The question here is which of 10 crystals of space group P-43m has a volume per atom of 27.5 Å³, within 0.6 Å³. The volume per atom is calculated with rSCAN in VASP, for one candidate at a time.

Each candidate's mean atomic mass is known beforehand, as the following table shows.

```
candidate    mean atomic mass (u)
In4SbAs3                      101
In3BN4                         51
Al4SbAs3                       57
Al4Sb3As                       69
AlB3N4                         14
Ti4PdPt3Sn4                   113
InB3P4                         34
Ga3AlAs4                       67
Ga4SbAs3                       78
GaIn3P4                        67
```

Earlier results for crystals of space group P-43m show that those with a higher mean atomic mass mostly have a larger volume per atom as well, and this guides the choice among the candidates. For the first candidate, Al4SbAs3, the volume per atom is found to be 24.4 Å³. This is too low, so a crystal with a higher mean atomic mass comes next: Al4Sb3As, whose mean atomic mass is 69 u. It gives 27.8 Å³. The value lies within the tolerance, so this is the crystal the search was meant to find.